Calculations with r2SCAN in VASP determine the effective electron mass of 10 crystals of three elements, one at a time, until one comes to 0.29 mₑ, within 0.01 mₑ.

The following values of minimum direct gap come from earlier calculations on the candidates.

| candidate | minimum direct gap (eV) |
|---|---|
| TaTlF8 (Amm2) | 2.7 |
| CsPbF3 (R3c) | 4.0 |
| K2BrCl (C2/m) | 5.3 |
| K2ZrO3 (Pnma) | 4.4 |
| MgHgS2 (R-3m) | 2.3 |
| SrIF (P4/nmm) | 5.1 |
| AlGa3O6 (R-3) | 4.3 |
| Ga3AlAs4 (P3m1) | 1.1 |
| Si5Ge3Sn2 (Cm) | 0.6 |
| Mg5Zn2Se7 (Immm) | 1.0 |

Earlier results for crystals of three elements show that those with a larger minimum direct gap mostly have a larger effective electron mass. This trend guided the choice of candidates.

1. The search starts with K2ZrO3, which gives 0.54 mₑ.
2. This is too high, so a crystal with a smaller minimum direct gap is next: TaTlF8, at 2.7 eV. It gives 0.47 mₑ.
3. Too high, so the search moves to a smaller minimum direct gap. Ga3AlAs4, with 1.1 eV, gives 0.08 mₑ.
4. Linear estimation places the target at a minimum direct gap near 2.0 eV. Among the candidates left, MgHgS2 lies nearest, at 2.3 eV, and its result is 0.29 mₑ.

This crystal satisfies the target, and no further candidates are needed.